Among 11 crystals of 5 elements, a crystal with an estimated Vickers hardness of 8.59 GPa within 0.08 GPa is sought. The candidates are calculated one after another with PET-OMAD-S in UPET.

As a starting point, the bulk modulus of each candidate, as determined in earlier calculations, is shown below.

| candidate | bulk modulus (GPa) |
|---|---|
| AlB2SbAsP (Cm) | 98.30 |
| Al4Ga4Sb6PN (I-42m) | 58.34 |
| Al2GaInSb2P2 (Cm) | 59.06 |
| AlIn6BP6N2 (Imm2) | 84.72 |
| AlGa2In2SbAs4 (Cm) | 56.23 |
| Al2In2SbAsP2 (Pm) | 61.02 |
| Al2In3AsP2N2 (Pm) | 88.38 |
| Al2In4Sb2AsP3 (Cm) | 58.38 |
| Al2GaInSb3As (Pm) | 49.76 |
| AlGa2InSb2As2 (Cm) | 52.74 |
| Al4GaIn3As2P6 (Cm) | 71.31 |

Among crystals of 5 elements, a higher bulk modulus has been found in earlier results to go mostly with a higher estimated Vickers hardness, and the selection was guided accordingly.

The first crystal examined is Al4Ga4Sb6PN, and its estimated Vickers hardness is 4.38 GPa. The value is too low, and AlB2SbAsP, having a higher bulk modulus of 98.30 GPa, is therefore examined. It gives 8.63 GPa. This crystal meets the target within the tolerance and is thus the one being looked for.